We determine the biaxial strain in the (001) plane at which Ti3AlC (Pm-3m) has a volume per atom of 13.70 Å³. The tolerance is 0.02 Å³. Calculations use PET-OMAD-S as implemented in UPET. Calculations are available only at -2.25, -1.5, -0.75 and 0 %.

Our first run uses 0 % and returns 14.19 Å³. The result to date is too high. The next step follows from the fact that stretching a crystal usually gives it more volume. Setting −1.5 % gives 13.86 Å³. A straight line through the last two runs reaches the target near −2.23 %. The nearest available setting is −2.25 %. It gives 13.70 Å³. This is within the tolerance, so no further run is needed.